Which biaxial strain in the (001) plane gives ZrTa4C5 (C2/m) the right density

At which biaxial strain in the (001) plane does ZrTa4C5 (C2/m) reach a density of 12.77 g/cm³, within 0.02 g/cm³? We answer that by running PBEsol calculations in the unnamed plane-wave code. The runs are limited to 0, +0.8, +1.6 and +2.4 %, with nothing in between.

We start at 0 % and get 12.93 g/cm³. So far the result is too high. The physics helps here: stretching a crystal usually lowers its density. Following that, we pick +1.6 %, which comes out at 12.63 g/cm³. The linear estimate from the last two runs puts the target at about +0.85 %. At +0.8 %, the nearest option, we get 12.77 g/cm³. So we're within the tolerance, and that ends the search.